Using HSE06@PBE in GPAW, we look for the biaxial strain in the (0001) plane at which the minimum direct gap of InBO3 (R-3c) equals 5.252 eV to within 0.008 eV. Before these calculations, the structures were relaxed with a different method, PBEsol. The choice is limited to -1.5, -1, -0.5 and 0 %. Runs at other settings are not possible.

The search begins at 0 %, with a result of 5.137 eV. Since the first run, at the very edge of the range, fell short of the target, the search could only move one way. The run at -1 % followed and returned 5.256 eV.

That is within tolerance: -1 % gives 5.256 eV, against a target of 5.252 eV. For reference, interpolating between runs gives about -0.966 % as the setting for exactly 5.252 eV.